### A wanted density and where to find it among crystals that contain niobium

We now ask which of 8 crystals that contain niobium has a density of 6.049 g/cm³, within 0.060 g/cm³, calculating the density for one candidate at a time with SevenNet-0+D3(BJ) in SevenNet.

To steer the search we use the mean atomic mass, which is already known for every candidate, as shown in the table below.

| candidate | structure | mean atomic mass (u) |
|---|---|---|
| LaNbPb2O6 | Amm2 | 74.22 |
| NbInO4 | P2/c | 45.29 |
| MgNb2O6 | P2_1/c | 34.01 |
| La2YNbO7 | Ama2 | 51.97 |
| Ba2SrZr2Nb2O12 | R-3m | 48.55 |
| ScNbPb2O6 | Amm2 | 64.83 |
| YNbO4 | P2/c | 40.97 |
| SrHfNb2O8 | Cm | 48.33 |

Earlier results for crystals that contain niobium show that those with a higher mean atomic mass mostly have a higher density, and this guides our choice among the candidates.

The first candidate is Ba2SrZr2Nb2O12, and the calculation gives a density of 5.472 g/cm³. Since the value is too low, the search turns to a higher mean atomic mass, choosing La2YNbO7 (51.97 u). It gives 6.039 g/cm³. With this result inside the tolerance, we have found the crystal we were looking for.